Among 12 crystals of space group P2/m, a crystal is sought whose bulk modulus is 170.8 GPa, within 6.0 GPa. Each candidate is calculated in turn with PET-OMat-S, using UPET. The table below lists the volume per atom for each candidate, taken from earlier calculations.

```
candidate   volume per atom (Å³)
HfV3O8                    10.929
Zr2HfTiN4                 11.445
Sc7AlN8                   11.180
FeSeS                     15.203
MnMoB8                     7.902
Li4LaNbN4                 11.502
Fe2CoPd                   12.610
HfNi2MoSi8                15.102
NiAgSe2S2                 19.326
TaVW2                     15.985
NiAu3Sn4                  22.038
Ti2TaNbW4                 16.658
```

The choice is guided by earlier results for crystals of space group P2/m: in these, a larger volume per atom mostly accompanies a lower bulk modulus. The search begins with TaVW2. Its bulk modulus is calculated as 234.1 GPa. The value lies above the target. The next candidate has a larger volume per atom: NiAgSe2S2, at 19.326 Å³, which gives 72.1 GPa. Drawing a straight line through the two latest results gives a volume per atom of about 17.290 Å³. Ti2TaNbW4, with 16.658 Å³, is closest among those left and yields 206.1 GPa. The search ends here without a match. On the results so far and the rule guiding the search, the sought crystal should have a volume per atom between 16.658 Å³ and 19.326 Å³, but none of the untried candidates falls in that range. The nearest result was that of Ti2TaNbW4, at 206.1 GPa.